**Matching a chosen formation energy within a set of crystals that contain magnesium**

We calculate the formation energy of 10 crystals that contain magnesium with PW91 in SIESTA, one candidate at a time, until one comes within 0.100 eV/atom of -2.679 eV/atom.

Each candidate's mean nearest-neighbour distance is known from previous calculations and is listed below.

```
candidate  structure  mean nearest-neighbour distance (Å)
MgSc4ZnO8      F-43m                                 2.07
Mg5Zn3S8         R3m                                 2.60
MgCd2Se3        P3m1                                 2.63
MgCd4SeS4        R3m                                 2.55
Mg2CdSb2       P-3m1                                 2.94
KMgP          P4/nmm                                 2.92
Mg3Bi2         P-3m1                                 3.01
MgHg4SeS4        R3m                                 2.57
Mg6ZnO7         R-3m                                 2.14
Mg3Sb2         P-3m1                                 2.91
```

Earlier results for crystals that contain magnesium show that those with a larger mean nearest-neighbour distance mostly have a higher formation energy. This guides which candidate to try next.

1. We start with MgHg4SeS4, which gives -0.556 eV/atom.
2. We need to come down, so we try Mg6ZnO7, whose mean nearest-neighbour distance of 2.14 Å is smaller. The calculation gives -2.732 eV/atom.

This is the crystal we were looking for, and the search ends here.